## Finding the biaxial strain in the (010) plane at which YNbO4 (P2/c) reaches a given density

Consider YNbO4 (P2/c). Calculations with PET-OMat-S+D3(BJ) in UPET are used to find the biaxial strain in the (010) plane at which its density equals 5.418 g/cm³, to within 0.009 g/cm³. In this exercise the calculations can be carried out only at the settings -1.5, -0.75, 0, +0.75 and +1.5 %, so the answer must be chosen from among these values.

At 0 %, the starting point, the result is 5.507 g/cm³.

So far the value is too high. Since stretching a crystal usually lowers its density, the next setting should lie on the side that corrects this, and we therefore try +1.5 %, which gives 5.423 g/cm³. The result is within the tolerance of the target, so we stop here, having made two runs.